The aim is to find the pressure at which LaNbO4 (C2/c) has a transverse speed of sound of 3.17 km/s, to within 0.01 km/s. Calculations use PBEsol in VASP. Only the settings 0, 4, 8 and 12 GPa can be computed, and the search is restricted to them.

The first run, at 0 GPa, gives 3.01 km/s. Run one was made at the edge of the available settings. Its value was too low, which leaves settings on one side only. Setting 8 GPa comes next and gives 3.23 km/s.

A straight line through the last two runs reaches the target at about 5.8 GPa. The nearest available setting is 4 GPa, which gives 3.17 km/s. That meets the target of 3.17 km/s within the tolerance. The search ends after three runs.